## TiSn3Se7S (Pm): biaxial strain in the (001) plane required for a given reflectance at 589 nm

Problem: at which biaxial strain in the (001) plane does the reflectance at 589 nm of TiSn3Se7S (Pm) reach 28.75 %, within 0.10 %? Calculations with r2SCAN+rVV10 in VASP answer this. The set of settings for which results can be obtained is limited to -2.4, -1.6, -0.8 and 0 %.

At 0 %, the first run yields 30.73 %. The first run used a setting at one end of the range, and its value was too high. Only settings on one side remain, so the next run uses -0.8 %. It gives 29.89 %. From the last two runs, a straight line puts the target near -1.89 %. Taking the closest setting, -1.6 %, gives 29.09 %. Since the last step fell short, -2.4 % is tried next. The result is 28.78 %. The tolerance is met, so no further run is needed.